The task is to find, among 16 crystals of space group C2/m that contain nitrogen, one whose density is 11.50 g/cm³, within 0.20 g/cm³. Candidates are calculated one after another with PET-OMat-S in UPET 0.3.1.

The mean atomic masses of all candidates are available beforehand and listed here:

```json
[
  {"candidate": "Al2GaIn3N6", "mean atomic mass (u)": 46.0},
  {"candidate": "YAl3N4", "mean atomic mass (u)": 28.2},
  {"candidate": "ZrHf3Ti2N6", "mean atomic mass (u)": 67.2},
  {"candidate": "Y2InN3", "mean atomic mass (u)": 55.8},
  {"candidate": "Sc4Al3InN8", "mean atomic mass (u)": 30.5},
  {"candidate": "ZrHf3C2N2", "mean atomic mass (u)": 84.8},
  {"candidate": "Ga2AsN", "mean atomic mass (u)": 57.1},
  {"candidate": "HfNb2CN2", "mean atomic mass (u)": 67.4},
  {"candidate": "ScAlInN3", "mean atomic mass (u)": 38.1},
  {"candidate": "TiNb2N3", "mean atomic mass (u)": 45.9},
  {"candidate": "Sc4Ga3N7", "mean atomic mass (u)": 34.8},
  {"candidate": "Zn2CdC3N6", "mean atomic mass (u)": 30.3},
  {"candidate": "Sc4In3N7", "mean atomic mass (u)": 44.5},
  {"candidate": "Ti3V3C2N4", "mean atomic mass (u)": 31.4},
  {"candidate": "Zr2HfCrN4", "mean atomic mass (u)": 58.6},
  {"candidate": "Sc4Al3N7", "mean atomic mass (u)": 25.6}
]
```

Among crystals of space group C2/m that contain nitrogen, a higher mean atomic mass has mostly gone with a higher density in earlier results, and this guides which candidate we try.

For Sc4Al3N7, the first crystal calculated, the density is 4.13 g/cm³.

The result is below the target, which points to a crystal with a higher mean atomic mass. For ZrHf3C2N2, with a mean atomic mass of 84.8 u, the value obtained is 11.50 g/cm³.

This is the crystal we were looking for, so the search ends here.